AlAs (zinc blende): adjusting share of As replaced by P to reach a given lattice parameter a

The task in this entry is to find the share of As replaced by P at which the lattice parameter a of AlAs (zinc blende) comes to 5.46 Å, with a tolerance of 0.01 Å. I use LDA in CP2K. Only the settings 0, 16.7, 66.7, 83.3 and 100 % are open to calculation.

The run at 66.7 % comes first and gives 5.49 Å. The value is above the target. A single run does not tell me the direction, so I try 16.7 % next and get 5.60 Å. The linear estimate through the last two points is 80 %. Taking the nearest available setting, 83.3 %, I obtain 5.46 Å. This result lies close enough to 5.46 Å, and the search ends after three runs.